Target: a density of 3.52 g/cm³ within 0.10 g/cm³ for LiGaO2 (Pna2_1). Variable: share of O replaced by S. Calculations: PBEsol, CP2K. Given: calculations can be carried out at 0, 25, 75 and 100 % and at no intermediate or further setting.

First result, at 75 %, is 3.18 g/cm³.
The value is too low. One run does not give the direction, so a second run follows at 25 %: 3.81 g/cm³.
The available settings do not reach 3.52 g/cm³ within the tolerance. The bracketing neighbours are 25 % and 75 %, and the closer of the two is 25 %, with 3.81 g/cm³. Joining the two results by a straight line, the target corresponds to about 48 %.